We search 9 crystals that contain sulfur for one with a density of 4.68 g/cm³, allowing 0.07 g/cm³ either way. Each candidate is calculated on its own, with HSE06 in VASP.

We already have the mean atomic mass for all candidates, as listed here:

| candidate | structure | mean atomic mass (u) |
|---|---|---|
| MgZnS2 | Pmc2_1 | 38.45 |
| ScInAg2S4 | P222_1 | 62.97 |
| MgCdS2 | P-4m2 | 50.21 |
| RbLiS | P4/nmm | 41.49 |
| ZnHgSeS | P3m1 | 94.25 |
| MgS | P3m1 | 28.18 |
| Li2CdSnS4 | I-42m | 46.66 |
| ZnS | zinc blende | 48.72 |
| CdCu2GeS4 | P1 | 55.05 |

Earlier results for crystals that contain sulfur show that those with a higher mean atomic mass mostly have a higher density. We use this to guide our choice.

Our first candidate, MgS, gives 2.07 g/cm³. That is too low, so next we try a crystal with a higher mean atomic mass: ScInAg2S4, whose mean atomic mass is 62.97 u. It gives 4.25 g/cm³. To bring the value up, we go to a crystal with a higher mean atomic mass: ZnHgSeS, at 94.25 u. This gives 6.38 g/cm³. This search ends without finding the crystal we wanted. According to the results so far and the rule we used to choose candidates, its mean atomic mass should lie between 62.97 u and 94.25 u. None of the untried candidates has a mean atomic mass in that range. Over all three runs, the closest result was the one for ScInAg2S4, at 4.25 g/cm³.